## Searching crystals of two elements for a crystal of given Fermi velocity

Which of 13 crystals of two elements has a Fermi velocity of 5.1 ×10⁵ m/s, within 0.3 ×10⁵ m/s? The Fermi velocity is computed one candidate at a time with PBEsol in VASP. Here are the candidates with their volume per atom, taken from earlier calculations:

| candidate | structure | volume per atom (Å³) |
|---|---|---|
| Al3Co | Imm2 | 13.593 |
| MnMo | R-3m | 13.193 |
| AgRu3 | Cu3Au type | 14.105 |
| CrP2 | P6/mmm | 12.532 |
| HfCr | WC type | 17.166 |
| CdPb2 | I4/mmm | 27.295 |
| MnAg3 | Cmmm | 16.164 |
| Mg2Pd | antifluorite | 20.338 |
| CoMo | WC type | 12.763 |
| PdSn | CsCl type | 18.182 |
| AlNi | P4/nmm | 12.303 |
| MnFe | P4/nmm | 10.700 |
| InPt | CsCl type | 17.445 |

Earlier results for crystals of two elements show that a larger volume per atom mostly goes with a higher Fermi velocity, which guides the choice here. Starting with Mg2Pd: 10.1 ×10⁵ m/s. Since the value is too high, the next candidate is CoMo, whose volume per atom is smaller (12.763 Å³). Result: 3.6 ×10⁵ m/s. A linear estimate from the last two points gives a volume per atom of about 14.511 Å³. AgRu3 (14.105 Å³) is nearest and gives 3.5 ×10⁵ m/s. That went against the rule of thumb: AgRu3 is further from the target, so more than the volume per atom matters. As the value fell short of the target, MnAg3, whose volume per atom is larger at 16.164 Å³, was calculated next and gave 5.2 ×10⁵ m/s. This crystal fits, so the search stops.